Goal: among 14 crystals of space group Cc, find one with a minimum direct gap of 3.3 eV (tolerance 0.1 eV). Each candidate is calculated separately in GPAW 26.7.0 at the r2SCAN level. Candidates with their known mean atomic mass:

| candidate | mean atomic mass (u) |
|---|---|
| TiSiN2O | 24.0 |
| AlAgSeS | 61.5 |
| Mg2HfGeO6 | 39.6 |
| NbVO5 | 32.0 |
| ZrSiN2O | 32.7 |
| BaPCl | 67.9 |
| MgZn3O4 | 35.6 |
| AgHgAsS3 | 79.9 |
| ZnSiAsP | 49.8 |
| SnSiO4 | 35.1 |
| SiGeSnS6 | 45.8 |
| SnSeS | 76.6 |
| YNbCd2O6 | 50.3 |
| SiGeO4 | 27.5 |

For crystals of space group Cc, earlier results link a higher mean atomic mass with a smaller minimum direct gap in most cases. Candidates are picked with this in mind. The first calculation, for Mg2HfGeO6, gives 4.0 eV. Since the value is too high, a crystal with a higher mean atomic mass is chosen next. This is YNbCd2O6, with 50.3 u, and it gives 3.2 eV. Match found. The search ends with this crystal.